The aim of this series of runs is to find the share of Si replaced by Ge at which the transverse speed of sound of Mg2Si (antifluorite) reaches 4.4 km/s, within 0.1 km/s. Each run is a PBEsol calculation in Quantum ESPRESSO. Because runs are possible only at 0, 25, 50 and 75 %, any setting outside this list lies beyond what the data set can address.

The initial run is made at 0 % and gives 4.8 km/s. The search began at one end of the settings, where the result turned out too high. Only one direction was left open after that, and the following run, at 25 %, gave 4.4 km/s. With this the search was complete, since the result is within the tolerance.